My aim was to find the thickness of a film with (10-10) faces for which the electron affinity of InSb (wurtzite) comes to 4.16 eV with an accuracy of 0.03 eV. I did this with PBEsol+D3(BJ) in SIESTA. The atomic positions and cell shapes come from a relaxation that I had done before with PBE. Only 4, 8.1, 12.1 and 16.1 Å could be used as settings in my runs.

I started at 8.1 Å and got 3.82 eV.

With the value too low and only one point so far, I needed a second run to see the trend. At 16.1 Å I got 4.15 eV. Since this lies within the tolerance, I took it as the final result and stopped.